**Finding the strain along [1-100] under uniaxial stress that gives Ga2In6Se5S3 (P3m1) the wanted density**

To find the strain along [1-100] under uniaxial stress that gives Ga2In6Se5S3 (P3m1) a density of 5.14 g/cm³ (within 0.01 g/cm³), I ran VASP with PBE+D3(BJ) at several settings. We can only run it at -3, -1.5, 0, +1.5 and +3 %.

The first run, at −3 %, gave 5.17 g/cm³. The value is too high. From physics, stretching a crystal usually lowers its density. So the next run uses −1.5 %. The result is 5.13 g/cm³. This lies within the tolerance of the target. The search took two runs.